Using LDA in CP2K 2026.2, we calculate the ionisation energy of 8 sheets that contain bromine, one at a time, until we find one at 7.353 eV within 0.070 eV.

Here are the values of band gap for the candidates, known from earlier calculations.

```
candidate                  form  band gap (eV)
CrGaS2Br2          single layer          0.272
ZnCdBr4            single layer          3.404
CrBrO              single layer          0.363
GaSBr              single layer          1.348
CrSBr                  2 layers          0.203
SbBrO              single layer          1.638
YBrO               single layer          4.728
CdBr2      parallel, Br over Cd          2.961
```

When choosing among sheets that contain bromine, it helps that a larger band gap has mostly gone with a higher ionisation energy in earlier results for such crystals. We let this guide the search.

The search opens with SbBrO, whose calculated ionisation energy is 7.152 eV.

The value lies below the target, so we turn to CdBr2, whose band gap of 2.961 eV is larger. It comes out at 7.399 eV.

That makes this crystal the one we wanted, and the search is done.